Which of 12 crystals that contain platinum has a Debye temperature of 362.6 K, within 10.0 K? The Debye temperature is calculated with SevenNet-l3i5 in SevenNet, one candidate at a time. From previous calculations, the volume per atom of every candidate is known. The table lists them.

```
candidate           volume per atom (Å³)
NiPt4W2Si5 (Pm)                     14.9
Fe5Co4Pt (P4/mmm)                   11.2
MnFePt6 (P4/mmm)                    14.9
GaPt3 (Cu3Au type)                  15.4
Co6NiPt (P-6m2)                     11.5
PtS (rock salt)                     16.6
MnCo5Pt2 (I4/mmm)                   12.4
MnFe2Co5Pt4 (Pmmm)                  12.7
CoPdPt2Si4 (Pm)                     14.4
Mn3Ni7PdPt (Pmmm)                   12.2
La9Pd5Pt (P1)                       28.3
Pt4Si3Ge5 (P-43m)                   17.3
```

In earlier results for crystals that contain platinum, a lower Debye temperature mostly came with a larger volume per atom, so the volume per atom serves as a guide. First up is NiPt4W2Si5, which gives 249.3 K. Below target. Next is Fe5Co4Pt, chosen for its smaller volume per atom (11.2 Å³), and it gives 420.6 K. By a straight line through the two latest points, the target corresponds to a volume per atom of about 12.5 Å³. We pick MnCo5Pt2, at 12.4 Å³, and get 395.2 K. Using a linear estimate, a volume per atom of about 13.9 Å³ should hit the target. The best match left is CoPdPt2Si4, with 14.4 Å³, and its result is 271.6 K. A linear estimate from the last two results points to a volume per atom of about 12.9 Å³. The closest remaining candidate is MnFe2Co5Pt4 (12.7 Å³), which gives 369.4 K. That is a match, which ends the search after five runs.